At which strain along [100] under uniaxial stress does the mean nearest-neighbour distance of FeNi (P4/mmm) reach 2.4384 Å, within 0.0040 Å? To answer this, calculations with PBEsol in the unnamed code are run at several settings. The calculations, however, can only be carried out at -3, -1.5, 0, +1.5 and +3 %, and at no other settings.

The first run, at 0 %, gives 2.4739 Å. The result up to this point is too high. It is known that stretching a crystal usually moves its atoms apart, so the setting has to be shifted accordingly, and with -1.5 % the calculation gives 2.4369 Å. This meets the target of 2.4384 Å within the tolerance, and so the search is finished. If we interpolate between the calculated points, the value of exactly 2.4384 Å corresponds to roughly -1.44 %.